### Searching crystals that contain aluminium for a chosen volume per atom

In this example, the question is which of 12 crystals that contain aluminium has a volume per atom of 14.5 Å³, within 0.9 Å³. We calculate the volume per atom for one candidate at a time, using r2SCAN+D4 in the unnamed code.

To guide the choice, the table below gives the known mean atomic mass for every candidate.

```
candidate	structure	mean atomic mass (u)
Al3Cu2	P-3m1	41.6
AlSb2AsP2	P3m1	67.9
CaAl4O7	C2/c	21.7
Al2In3As5	I-4m2	77.3
AlGa2Cd3Bi3Te3	Cc	126.1
AlGaTe5	I-4	105.0
AlBAs2	R3m	46.9
Al4BiSbAs2	R3m	73.6
AlIn3N4	P-43m	53.4
AlGaBi2	I-42d	128.7
MgAl2O4	Imma	20.3
Ga3AlN4	C2/m	36.5
```

Among crystals that contain aluminium, those with a higher mean atomic mass have mostly shown a larger volume per atom in earlier results. That rule guides the choice here.

We begin with Al4BiSbAs2. Its calculated volume per atom is 26.4 Å³.

Because the result is too high, we choose CaAl4O7, whose mean atomic mass of 21.7 u is lower. Its result is 12.3 Å³.

Next, we draw a straight line through the last two results. It meets the target near a mean atomic mass of 29.8 u, so we take Ga3AlN4, the closest remaining candidate at 36.5 u, and get 9.0 Å³.

Here Ga3AlN4 breaks the rule of thumb, since its result lies further from the target. This shows that mean atomic mass is not everything, so we keep searching. Because the result is too low, we choose AlIn3N4, whose mean atomic mass of 53.4 u is higher. Its result is 14.0 Å³.

This crystal matches the target, which ends the search after four runs.